The task was to find the pressure that brought the lattice parameter a of SnPbO3 (cubic perovskite) to 4.026 Å, within 0.003 Å. Calculations were done with PBEsol in Quantum ESPRESSO 7.5. The available runs covered 0, 3, 6 and 9 GPa and no other settings.

The first run, at 3 GPa, gave 4.049 Å.

The result so far was too high. It is known that pressure usually shortens the lattice parameters, so 9 GPa was chosen next and gave 4.007 Å.

A linear estimate from the last two runs put the target near 6.3 GPa, so we ran at 6 GPa, the closest setting available. It gave 4.028 Å.

It was within the tolerance, so the search stopped there.